My goal was a volume per atom of 10.92 Å³ for Nb4N3 (I4/mmm), within 0.02 Å³, by adjusting the biaxial strain in the (001) plane. I did the calculations in GPAW 26.7.0 at the LDA level. The settings available to me are -2.4, -1.6, -0.8 and 0 %, and nothing in between.

My first run, at -1.6 %, gave 11.07 Å³. The value so far was too high. Since stretching a crystal usually gives it more volume, I knew which side to go to, and the next run at -2.4 % gave 10.93 Å³. Close enough to the target, so I stopped here.